### Screening crystals of space group Pm for a given Young's modulus

Which of 10 crystals of space group Pm has a Young's modulus of 122.54 GPa, within 6.00 GPa? The Young's modulus is calculated with MACE-MPA-0 in MACE, one candidate at a time. From previous calculations, the volumes per atom of the candidates are:

```
candidate,volume per atom (Å³)
SiGePbN4,13.87
Pd3PtSiGe3,16.12
Nb3NiSi4,14.60
Pd2Pt2SiGe3,16.20
Si5Ge2Sn,22.73
Mg2Zn3CdO6,10.58
MgHg5Se3S3,28.39
Ag2AuSn,19.53
Sc4GaInN6,11.41
GaIn3Sb3P,32.04
```

To choose among the candidates, we use what earlier results show for crystals of space group Pm: a larger volume per atom mostly comes with a lower Young's modulus. The first candidate is GaIn3Sb3P, with a Young's modulus of 51.18 GPa. Too low, so a smaller volume per atom is wanted next. Si5Ge2Sn, with 22.73 Å³, gives 96.12 GPa. A linear estimate through the last two points gives a volume per atom of about 17.26 Å³. The remaining crystal closest to that is Pd2Pt2SiGe3, at 16.20 Å³. It comes out at 123.60 GPa. That matches the target 122.54 GPa within the tolerance, and the search ends after three runs.